Out of 11 crystals of space group R-3m that contain selenium, we want the one with a minimum direct gap of 2.434 eV, within 0.070 eV. Calculations use mBJ in VASP 6.6.1 and treat one candidate at a time. The structures used here were not relaxed with the same method: they had been relaxed with PBEsol beforehand. The table lists the mean atomic mass of the candidates, which is known in advance.

| candidate | mean atomic mass (u) |
|---|---|
| Pb4SeS3 | 125.49 |
| Mg3ZnSe4 | 56.77 |
| ZnPb3Se4 | 125.36 |
| Pb4Se3S | 137.22 |
| RbInSe2 | 89.56 |
| Mg2SeS | 39.91 |
| Mg6ZnSe7 | 54.57 |
| Pb2SeS | 131.36 |
| NaInSe2 | 73.94 |
| LiInSe2 | 69.93 |
| Mg2ZnCdSe4 | 67.79 |

In earlier work on crystals of space group R-3m that contain selenium, crystals with a higher mean atomic mass mostly had a smaller minimum direct gap. We rely on this trend, within crystals of space group R-3m that contain selenium, to pick the next candidate.

For Pb2SeS, the first crystal we calculate, the minimum direct gap is 0.927 eV.

As the value falls short of the target, the next candidate is chosen with a lower mean atomic mass. This is NaInSe2 (73.94 u), which yields 2.331 eV.

The linear estimate through the last two points is a mean atomic mass of about 69.73 u. We calculate LiInSe2, whose mean atomic mass of 69.93 u is closest, and get 1.870 eV.

For LiInSe2 the rule of thumb fails, since its result lies further from the target. Other factors besides the mean atomic mass matter, and the search continues. With the value too low, the next choice is Mg3ZnSe4, which has a lower mean atomic mass of 56.77 u and gives 2.344 eV.

From the last two results, a linear estimate gives a mean atomic mass of about 54.27 u. Among the crystals not yet calculated, Mg6ZnSe7 is closest with 54.57 u. Its result is 2.481 eV.

We have found the crystal we were looking for, after five runs.